Which of 11 crystals that contain phosphorus has a band gap of 7.516 eV, within 0.050 eV? To answer this, the band gap of one candidate after another is calculated with PBEsol in Quantum ESPRESSO. The crystal structures used here had been relaxed beforehand with r2SCAN.

The mean atomic mass is already known for each candidate and is listed in the following table.

```
candidate             mean atomic mass (u)
TaWMo2P4 (Pmm2)                         85
Al4In2As3P3 (Cm)                        55
BaCdPF (P4/nmm)                         75
InBP2 (R3m)                             47
AlGa2As2P (Pm)                          58
ZnGeAsP (I2_12_12_1)                    61
BPO4 (I-4)                              18
TaNb2P3 (Fdd2)                          77
AlInP2 (R3m)                            51
AlIn3P2N2 (Cmm2)                        58
Ga4SbP2N (P-4m2)                        60
```

In earlier results for crystals that contain phosphorus, candidates with a higher mean atomic mass have mostly had a smaller band gap. This is used here to narrow the choice.

The first calculation, for BaCdPF, yields a band gap of 1.045 eV.

To raise the value toward the target, we move to a lower mean atomic mass with BPO4, whose mean atomic mass is 18 u. Its result is 7.511 eV.

Its result matches the target of 7.516 eV within the tolerance, so the search stops after two runs with this crystal.